Calculations with PBEsol, run in Quantum ESPRESSO, were used to find the biaxial strain in the (010) plane that brings the volume per atom of ZrO2 (P2_1/c) to 11.849 Å³, allowing a deviation of 0.020 Å³. Calculations for this entry are available only at -1.6, -0.8, 0, +0.8 and +1.6 %.

A first calculation at 0 % returns 11.630 Å³. So far the result is too low. It is known that stretching a crystal usually gives it more volume, so +0.8 % is the natural next step, and it gives 11.737 Å³. A linear estimate from the last two results puts the target near +1.64 %, so the next run is at +1.6 %, the closest setting available, and gives 11.837 Å³. With this the result falls inside the tolerance, so no further runs are needed.